# Pressure as a handle on the volume per atom of GaAlSb2 (P-4m2)

Here's a search for the pressure at which GaAlSb2 (P-4m2) has a volume per atom of 28.484 Å³ (tolerance 0.200 Å³). All runs are PBE, done in VASP 6.6.1. Keep in mind that runs are only possible at 0, 1, 2 and 4 GPa, so the answer has to be one of those settings.

First run: 0 GPa, giving 30.133 Å³. The value so far is too high. Since pressure lowers the volume per atom, the next setting to try is 1 GPa, which gave 29.534 Å³. Drawing a straight line through the last two results puts the target at roughly 2.8 GPa. The closest available setting, 2 GPa, gives 28.991 Å³. The value moved towards the target without reaching it, so 4 GPa, further along, is next. It comes out at 28.050 Å³. So the search ends without a match. The results for 2 GPa and 4 GPa bracket 28.484 Å³, but both are outside the tolerance. The nearest is 4 GPa at 28.050 Å³, and a linear interpolation suggests the target would be reached at about 3.1 GPa.